The question here: at what share of Sn replaced by Pb does the volume per atom of Si4Ge3Sn4C5 (Pm) reach 16.84 Å³, within 0.07 Å³? We answer it with PBEsol calculations in the unnamed plane-wave code. Only the settings 0, 25, 50, 75 and 100 % can actually be computed here.

Our first calculation is at 100 %, and it gives 18.14 Å³.

We started at the edge of the range and landed too high. From here the search can only go one way, so we try 75 %. This gives 17.81 Å³.

The last two runs, joined by a straight line, point to roughly 2 %. We take 0 %, the nearest option, which gives 16.82 Å³.

This is within the tolerance, and no further runs are needed.